**A search over the strain along [100] under uniaxial stress for a chosen density of NbW2CN2 (Amm2)**

This search aims to find the strain along [100] under uniaxial stress at which NbW2CN2 (Amm2) attains a density of 13.497 g/cm³, to within 0.010 g/cm³, using PBEsol calculations in SIESTA. Only the settings -3, -2, -1 and 0 % were available for the calculations, and any answer must be drawn from them.

Starting at −1 %, the calculation returns 13.428 g/cm³.

The value so far was too low. Because stretching a crystal usually lowers its density, the next run used −2 %, which gave 13.502 g/cm³. This lies within the tolerance, so the search ends here.